This search looks for the volume per atom that gives C (diamond) a pressure of −7.8 GPa, with a tolerance of 1.0 GPa. All runs use PBE0 in the unnamed plane-wave code. Runs are available only at 5.445, 5.641, 5.672, 5.785 and 5.898 Å³.

The first run, at 5.641 Å³, gives −5.8 GPa. So far the value was too high. The next setting, 5.672 Å³, lies on the side indicated by the fact that a smaller volume means a higher pressure. Its result was −8.3 GPa. This meets the target of −7.8 GPa within the tolerance, and the search stops after two runs.